Which of 9 crystals that contain indium reaches a mean nearest-neighbour distance of 2.85 Å within 0.02 Å? I address this with LDA calculations in VASP, one candidate after another.

Each candidate's mean atomic mass is known in advance, as listed in the following table.

| candidate | mean atomic mass (u) |
|---|---|
| In3Ir (P4_2/mnm) | 134.2 |
| Ga2InAs2P (P3m1) | 72.5 |
| AlIn7As2P6 (Pm) | 72.9 |
| In2IBr (Cm) | 109.1 |
| InAg3Se2 (Pmmm) | 99.4 |
| Ga5InSb3As3 (P3m1) | 87.8 |
| InPb2PO6 (P4/mmm) | 65.6 |
| AlIn3As4 (P3m1) | 83.9 |
| In3Cu3Sb2 (Pmm2) | 97.3 |

For crystals that contain indium, earlier results indicate that the mean nearest-neighbour distance is mostly larger where the mean atomic mass is higher. This guides my choice.

The first candidate is Ga5InSb3As3, for which I obtain 2.52 Å. The value lies below the target, so I select In2IBr, with a higher mean atomic mass of 109.1 u. I find 3.06 Å. Drawing a straight line through the two most recent results, I place the target at a mean atomic mass of about 100.8 u. Among those left, InAg3Se2 (99.4 u) lies nearest and gives 2.62 Å. For a target of 2.85 Å, the results so far narrow the expected mean atomic mass to the interval from 99.4 u to 109.1 u. None of the untried candidates lies within this interval, and the search therefore ends without a hit. The best result, obtained for In2IBr, was 3.06 Å.